Which of 10 crystals of space group P-31m that contain tellurium reaches a density of 5.439 g/cm³, to within 0.090 g/cm³? Candidates are calculated in turn with r2SCAN+D3(BJ) in VASP. Each candidate comes with a known mean atomic mass, listed here.

<table>
<tr><th>candidate</th><th>mean atomic mass (u)</th></tr>
<tr><td>ScSiTe3</td><td>91.2</td></tr>
<tr><td>AlSnTe3</td><td>105.7</td></tr>
<tr><td>SiBiTe3</td><td>124.0</td></tr>
<tr><td>InSiTe3</td><td>105.1</td></tr>
<tr><td>GeBiTe3</td><td>132.9</td></tr>
<tr><td>Hf2NbTe6</td><td>135.1</td></tr>
<tr><td>AlGeTe3</td><td>96.5</td></tr>
<tr><td>HfNb2Te6</td><td>125.5</td></tr>
<tr><td>AlPbTe3</td><td>123.4</td></tr>
<tr><td>InGeTe3</td><td>114.0</td></tr>
</table>

Among crystals of space group P-31m that contain tellurium, a higher mean atomic mass mostly goes with a higher density, according to earlier results. The search uses this trend to pick the next candidate.

The search opens with Hf2NbTe6, at 7.720 g/cm³. A value that is too high calls for a lower mean atomic mass, so AlGeTe3, whose mean atomic mass is 96.5 u, is calculated next, giving 5.388 g/cm³. This crystal is the one sought, which ends the search after two runs.